This search concerns Na3CuI4 (R-3m): which pressure gives a volume per atom of 29.1 Å³, within 0.1 Å³? Each run is a PBEsol+U calculation in the unnamed code. We can only run the calculations at 0, 0.5, 1, 1.5 and 2 GPa.

The search opens with a run at 2 GPa, which gives 27.6 Å³. The current value is too low. From physics, pressure lowers the volume per atom. That points us to 1.5 GPa, and the run gives 28.0 Å³. The linear estimate from the last two runs puts the target near 0.12 GPa. We run at 0 GPa, the closest setting available, and get 29.7 Å³. From the last two runs, a linear estimate points to 0.53 GPa. Rounding to the nearest available setting, we run at 0.5 GPa and obtain 29.1 Å³. That is within the tolerance, and the search ends after four runs.